**Screening of films that contain barium for a given ionisation energy**

Candidates are taken from 10 films that contain barium and calculated one by one with GPAW at the HSE06@PBE level, until one has an ionisation energy within 0.200 eV of 4.920 eV. Input structures: relaxed with PBEsol.

The band gap of each candidate is known from earlier calculations:

| candidate | crystal structure | film | band gap (eV) |
|---|---|---|---|
| BaNaBi(10-10) | P-62m | 22.3 Å | 0.8 |
| BaSrCl4(101) | P4/mmm | 4.1 Å | 6.3 |
| BaSnS2(010) | P2_1/c | 18.0 Å | 2.3 |
| Ba2CdAs2(100) | Cmc2_1 | 9.1 Å | 1.1 |
| Ba2CaF6(11-20) | P-3m1 | 8.5 Å | 7.5 |
| BaSrO4(100) | Pmn2_1 | 7.6 Å | 3.9 |
| Ba2SnO4(001) | – | 13 Å, Ba at the surface | 3.9 |
| BaSeO3(010) | P2_1/m | 8.5 Å | 5.0 |
| BaS2(010) | C2/c | 4.7 Å | 3.1 |
| BaSe(001) | rock salt | 13.1 Å | 2.7 |

In earlier results for films that contain barium, band gap and ionisation energy mostly rise together: a larger band gap means a higher ionisation energy. This informs which candidate is tried.

BaSeO3(010) is calculated first. Result: 6.985 eV.

The value is too high. BaSe(001), whose band gap is smaller at 2.7 eV, is calculated next and gives 4.828 eV.

The crystal sought has been found, after two runs.